One of 10 films that contain gallium is to be found whose ionisation energy is 5.418 eV, to within 0.100 eV. HSE06 calculations in the unnamed plane-wave code treat one candidate at a time. From earlier calculations, the candidates have the following band gaps:

```
candidate,crystal structure,film,band gap (eV)
GaCdSbSe(11-20),R3m,15.1 Å,1.485
NbGaO4(001),P2/c,12.4 Å,4.291
Ga2In2Te5S(010),Cm,4.2 Å,2.011
Zn2GaNO2(100),Cmc2_1,4.8 Å,3.008
SrAlGaS4(101),P4/nbm,9.2 Å,3.576
GaAlSb2(110),I-42d,17.4 Å,1.161
Ga2GeTe(110),I-42d,4.2 Å,1.689
ZnGaAgSe3(010),Cm,4.0 Å,2.871
SrAlGaSe4(101),P4/nbm,7.2 Å,2.919
GaBiTeO6(11-20),P312,5.2 Å,3.809
```

The choice uses a trend from earlier results for films that contain gallium: where the band gap is larger, the ionisation energy is mostly higher. The search starts with GaAlSb2(110), which gives 5.032 eV. The result is below the target. A larger band gap is needed, so Ga2GeTe(110) (1.689 eV) comes next and gives 5.388 eV. That is the crystal we were looking for, found after two runs.